Using PET-MAD-S 1.6 in UPET, the strain along [0001] under uniaxial stress is varied until the transverse strain of Sn3N4 (P6_3/m) lies within 0.1 % of −0.8 %. Runs are possible at -3, -1.5, +1.5 and +3 % only, so the answer has to be one of these settings.

Starting at −1.5 %, the calculation gives 0.4 %. So far the result is too high, and because a crystal that is stretched in one direction usually shrinks across it, the search moves to +1.5 %. There the calculation gives −0.4 %. Linear estimation from the last two runs gives about +3.0 %. At +3 %, the closest setting available, the result is −0.8 %. Here the target of −0.8 % is met within the tolerance, after three runs in total.